### The maximum zone-centre phonon frequency without LO shift of CaZn2P2 (P-3m1) and the biaxial strain in the (10-10) plane needed to hit the target

My goal was a maximum zone-centre phonon frequency without LO shift of 290.7 cm⁻¹ for CaZn2P2 (P-3m1), within 2.0 cm⁻¹, by adjusting the biaxial strain in the (10-10) plane. I did the calculations in VASP at the PBEsol level. Runs are possible only at -3, -1.5, 0, +1.5 and +3 %.

My first run, at +3 %, gave 286.7 cm⁻¹. The value from my first run was too low, and that run had used the last setting available in that direction. That left one side only, so I tried +1.5 % and got 290.9 cm⁻¹.

Close enough to the target, so I stopped here. From an interpolation between the runs, I'd put the point of exactly 290.7 cm⁻¹ at roughly +1.57 %.